Picking out one of the crystals that contain antimony by its effective electron mass

The goal is an effective electron mass of 0.056 mₑ, with a tolerance of 0.010 mₑ, among 10 crystals that contain antimony. We work through them one by one with PBE calculations in CP2K 2026.2.

Each candidate's band gap is already known from earlier calculations, and the table shows them.

| candidate | structure | band gap (eV) |
|---|---|---|
| Al2SbP | R3m | 0.331 |
| Al6SbAs3P2 | P31m | 1.638 |
| FeSbO3 | R3c | 1.119 |
| Al3GaIn2Sb6 | C2 | 0.308 |
| CdSb2 | Pna2_1 | 0.527 |
| Al4SbAsP2 | R3m | 0.451 |
| Cs12Bi3Sb | Pm-3m | 0.313 |
| Al4SbAs3 | Pmm2 | 0.896 |
| LiSbO3 | R-3 | 2.261 |
| Sb2As2Te5Se | Pm | 0.368 |

Earlier results for crystals that contain antimony show that those with a larger band gap mostly have a larger effective electron mass. That gives us a way to choose the next candidate.

The first candidate is Al4SbAsP2, which gives 0.347 mₑ. The result is above the target, so we pick a crystal with a smaller band gap, namely Al3GaIn2Sb6 at 0.308 eV, and get 0.024 mₑ. We're under the target, so the next candidate should have a larger band gap. Al2SbP has 0.331 eV, and it comes out at 0.149 mₑ. The value is above the target, so we move to Cs12Bi3Sb, with its smaller band gap of 0.313 eV. It gives 0.115 mₑ. We've now done four runs, and it's worth stepping back. The pattern in the results, together with the search rule, points to a band gap between 0.308 eV and 0.313 eV. When we check the candidates we haven't run yet, none of them has a value there. So we stop here without a match, and the closest result remains 0.024 mₑ for Al3GaIn2Sb6.